The aim is to find which of 12 crystals that contain oxygen has an elastic constant C11 of 159 GPa, within 6 GPa. The elastic constant C11 is calculated with SevenNet-l3i5 in SevenNet 0.13.0, one candidate at a time.

The table below lists the formation energy of each candidate, taken from earlier calculations.

```
candidate,structure,formation energy (eV/atom)
CaZn3O4,P3m1,-1.7283
La3ScO,Pm-3m,-1.1483
Ce2SnO6,P-3m1,-2.7307
HfZn2SnO6,R3,-2.0809
Zn5CuO6,P3m1,-1.2508
SrHf2SnO6,P4/mmm,-2.8932
Sc3CuO,Pm-3m,-1.3976
Sr3Zr2SnO9,P4/mmm,-2.8584
HfTiPb2O6,R3m,-2.4320
Ba2SnPbO6,I4/m,-1.9299
Ba2SrSn3O9,P-3m1,-2.1789
NaYPb2O6,P4/mmm,-1.4384
```

Among crystals that contain oxygen, a higher formation energy has mostly gone with a lower elastic constant C11 in earlier results, and the search makes use of this.

The calculation for La3ScO, the first candidate, gives 94 GPa.

Because the last result is too low, the search moves to a crystal with a lower formation energy, namely CaZn3O4 (−1.7283 eV/atom). The result is 153 GPa.

This is close enough to the target of 159 GPa, and the search among the crystals ends here.